# Choosing the share of Si replaced by C at which Si (diamond) attains a required mean nearest-neighbour distance

This section looks for the share of Si replaced by C at which the mean nearest-neighbour distance of Si (diamond) comes to 1.69 Å (to within 0.04 Å). The calculations use LDA in CP2K. Calculations can be run only at the following settings: 0, 25, 50, 75 and 100 %.

We begin at 100 %, which gives 1.53 Å.
With the first run already at an end of the range and its value too low, there was just one direction left to go. Moving that way to 50 % gave 1.87 Å.
A straight line through the last two runs reaches the target at about 76 %. The nearest available setting is 75 %, which gives 1.67 Å.
The result falls within the tolerance, so no further runs are needed. In all, three runs were made.